Choosing among crystals of space group P-3m1 by their transverse speeds of sound

Among 12 crystals of space group P-3m1, we look for one with a transverse speed of sound within 0.09 km/s of 1.80 km/s. Calculations with PET-OMat-S in UPET are run for one candidate at a time. We already know the mean atomic mass of each candidate. The values are these:

| candidate | mean atomic mass (u) |
|---|---|
| Lu2YCd3 | 129.3 |
| Zr8Al4CN3 | 55.7 |
| HfTiVN3 | 53.2 |
| Mg3P2 | 27.0 |
| Cu2AuBi3 | 158.5 |
| AlSb2P3 | 60.6 |
| Ta2Mo | 152.6 |
| ZnNiSn2 | 90.4 |
| CuPdSn2 | 101.8 |
| Ni3Au5Sn8 | 131.9 |
| NiMoP2 | 54.1 |
| Co2PdSi6 | 43.6 |

In crystals of space group P-3m1, as earlier results show, the transverse speed of sound is mostly lower where the mean atomic mass is higher. This points to which candidate to take. The first candidate is Ni3Au5Sn8, with a transverse speed of sound of 1.62 km/s. Too low. A lower mean atomic mass should help, so the next candidate is Lu2YCd3, with a mean atomic mass of 129.3 u. It gives 1.85 km/s. This is the crystal we were looking for, so the search ends here.